Which share of Ga replaced by Al gives Ga2O3 (R-3c) a density of 6.4 g/cm³, within 0.1 g/cm³? Calculations with r2SCAN in VASP 6.6.1 will tell us. Before guessing, remember that the setting can only be 0, 25, 50, 75 and 100 %, because those are the runs we are able to do.

We start at 25 % and get 5.9 g/cm³.

Lower than we want. A single run can't show the direction, so we take 75 % next and get 4.7 g/cm³.

Put a straight line through the last two results and it crosses the target around 4 %. The closest setting on offer is 0 %, which gives 6.4 g/cm³.

That is within the tolerance, so we stop.